At which biaxial strain in the (0001) plane does the density of K2TeO3 (P-3) reach 3.568 g/cm³, within 0.010 g/cm³? I answer this with PET-OMat-S+D3(BJ) calculations in UPET. Only the following settings can be used for a run: -4.5, -3, -1.5 and 0 %.

At -4.5 %, the first calculation yields 3.712 g/cm³. At this point the result was too high. It is known that stretching a crystal usually lowers its density, so the next run used -3 % and gave 3.645 g/cm³. A straight line through the last two runs reaches the target at about -1.3 %. The nearest available setting is -1.5 %, which gives 3.574 g/cm³. This result is close enough to the target of 3.568 g/cm³, and I end the search after three runs.